I searched for the biaxial strain in the (001) plane at which the density of NiPdGe2 (Pmn2_1) comes to 8.743 g/cm³, with a tolerance of 0.009 g/cm³, running PBEsol in VASP 6.6.1. For this I'm restricted to runs at -0.75, 0, +0.75 and +1.5 %.

At -0.75 % the first calculation gives 8.913 g/cm³. The current value is too high. I went to +0.75 % because stretching a crystal usually lowers its density, and that run returned 8.795 g/cm³. Fitting a straight line to the last two points puts the target near +1.41 %, so I ran the closest available setting, +1.5 %, and got 8.738 g/cm³. That meets the target within the tolerance, after three runs.